The question here is the shear strain between [110] and [001] at which the mean nearest-neighbour distance of GaAs (zinc blende) comes to 2.4527 Å, within 0.0006 Å. It is answered by calculations with PBE+D3(BJ) in VASP 6.6.1. Calculations can be done at 0, +0.75, +1.5 and +2.25 % and at no other setting.

At 0 %, the first run gives 2.4597 Å. A value that is too high at the outermost setting leaves a single direction open. The search therefore continues with +1.5 % and obtains 2.4523 Å. This is within the tolerance, and the search ends. To reach exactly 2.4527 Å, the setting would need to be about +1.419 %, as interpolation between runs shows.